At which share of Ti replaced by Ge does the mean nearest-neighbour distance of TiO2 (P6_3/mmc) reach 1.723 Å, within 0.005 Å? Calculations with PET-MAD-S 1.6 in UPET answer this. Each run must use one of the following settings: 0, 25, 50, 75 and 100 %.

A first run at 50 % yields 1.742 Å. The result lies above the target, and a single run gives no direction. The run at 100 % gives 1.713 Å. The last two runs give a linear estimate of about 83 %, so the next run is at 75 %, the nearest available setting. It gives 1.725 Å. That is close enough to 1.723 Å, and no further runs are made.

Each run from this workflow appears below, in the sequence in which it was made.

| share replaced (%) | mean nearest-neighbour distance (Å) |
|---|---|
| 50 | 1.742 |
| 100 | 1.713 |
| 75 | 1.725 |